At which share of Te replaced by Se does the lattice parameter a of ScTe (P6_3/mmc) reach 4.0722 Å, within 0.0100 Å? PBEsol calculations in VASP answer this. Runs are possible at 0, 25, 62.5, 87.5 and 100 %, and at no other setting.

At 25 %, the first calculation yields 3.9463 Å. The value is too low. A single run cannot show the direction, so a second run at 0 % follows and gives 4.0684 Å. We accept this result, since it falls within the tolerance around the target 4.0722 Å. The search ends after two runs.